### Effective hole mass of crystals of three elements: selection of a candidate

The question is which of 10 crystals of three elements has an effective hole mass within 0.06 mₑ of 1.75 mₑ. WC calculations in SIESTA 5.4.2 are done for one candidate at a time. Structural relaxation had been carried out beforehand with PBE.

Values of the band gap from earlier calculations are available for the candidates and are summarised below.

```
candidate          band gap (eV)
Si4GeC5 (R3m)                1.8
Mg6ZnSe7 (R-3m)              1.1
Mg6ZnO7 (R-3m)               3.3
CuAgS (Pnma)                 0.6
SrMn2O4 (Fddd)               1.8
Mg6ZnS7 (R-3m)               1.9
BaTiO3 (C222_1)              2.1
Al2Ga3As5 (I-4m2)            0.7
Al2Ga3N5 (I-4m2)             2.3
AlIn5P6 (P-4m2)              0.8
```

Earlier results for crystals of three elements show that those with a larger band gap mostly have a larger effective hole mass. This was used to guide the choice.

The search begins with AlIn5P6, which gives 0.15 mₑ. The result is too low, so a crystal with a larger band gap is chosen next: Al2Ga3N5, with 2.3 eV. It gives 0.52 mₑ. The value is under the target. Next is Mg6ZnO7, whose band gap is larger, at 3.3 eV. The result is 1.72 mₑ. This crystal is therefore the one that was looked for.